Using r2SCAN+rVV10 in the unnamed code, we calculate the band gap of 9 films with (010) faces one by one until a value of 0.744 eV, within 0.080 eV, is found.

We begin from the mean nearest-neighbour distance of the candidates, taken from earlier calculations and given in the table that follows.

```
candidate         crystal structure                     film  mean nearest-neighbour distance (Å)
NbWMo2(010)                    Cmm2                    6.8 Å                                2.704
Cu4Pd(010)                     I4/m                    5.5 Å                                2.505
Al6CoNi3Ru2(010)               Cmmm                    6.2 Å                                2.452
HgP4(010)                    P2_1/c                   15.6 Å                                2.255
Pb3SeS2(010)                   Immm                    6.0 Å                                2.701
LaTaO4(010)                    P2/c                   17.0 Å                                1.986
ZrTi3O8(010)                   Cmmm                   10.0 Å                                1.909
FeAsSe(010)                  P2_1/c                    5.8 Å                                2.285
Al6CoAg(010)                      –  12 Å, Co at the surface                                2.574
```

Earlier results for films with (010) faces show that those with a larger mean nearest-neighbour distance mostly have a smaller band gap. We use this to guide the choice among the candidates. Our first calculation is for Al6CoNi3Ru2(010), and the result is 0.000 eV. The result lies below the target, and we therefore turn to a crystal with a smaller mean nearest-neighbour distance: FeAsSe(010), whose mean nearest-neighbour distance is 2.285 Å. It gives 0.295 eV. From a straight line through the two latest results, the target should be near a mean nearest-neighbour distance of 2.031 Å. The nearest candidate left is LaTaO4(010), at 1.986 Å, with a result of 4.378 eV. If the value changed linearly with the mean nearest-neighbour distance, the target would lie at about 2.252 Å. Of the candidates still open, HgP4(010) (2.255 Å) is the closest, and it gives 0.703 eV. This is close enough to the target of 0.744 eV, so this is the crystal we set out to find.